**Searching among single layers for a prescribed ionisation energy**

To identify, among 13 single layers, a crystal with an ionisation energy of 7.91 eV to within 0.10 eV, PBE+D3(BJ) calculations in GPAW 26.7.0 are carried out for one candidate after another.

The table below lists the band gap of each candidate, taken from calculations carried out previously.

```
candidate   band gap (eV)
ZnCd2Cl6            4.037
TiSn4S10            0.673
NaSbTeSe            0.451
SbAsTe2Se           0.744
MgHgI4              2.015
SiP2                1.285
TiCdCl6             2.025
HfPt3Se8            0.626
NbReMo2S8           1.164
CuTe2Cl             0.844
AlGaCl6             3.913
MgCdBr2Cl2          3.627
ZnPS3               2.245
```

The choice is guided by earlier results for single layers, in which the ionisation energy is mostly higher where the band gap is larger. We begin with SiP2, which gives 5.41 eV. Being too low, the result points towards a larger band gap. The choice falls on ZnCd2Cl6 (4.037 eV), which gives 7.91 eV. The result agrees with the target of 7.91 eV to within the tolerance, so this crystal is the one required.